**Finding the pressure that gives PtSn2Se6 (P-3m1) a chosen change in volume per atom**

Using rev-vdW-DF2 in CP2K 2026.2, we look for the pressure at which PtSn2Se6 (P-3m1) has a change in volume per atom of -8.99 %, give or take 0.40 %. Only the settings 1.5, 3, 4.5 and 6 GPa can be used for runs.

Our first setting is 3 GPa. The result is -6.80 %. Since the result is too high and a single point says nothing about the direction, we add a run at 4.5 GPa, which gives -9.05 %. The result is within the tolerance, which ends the search. An interpolation between the runs puts the exact value of -8.99 % at about 4.46 GPa.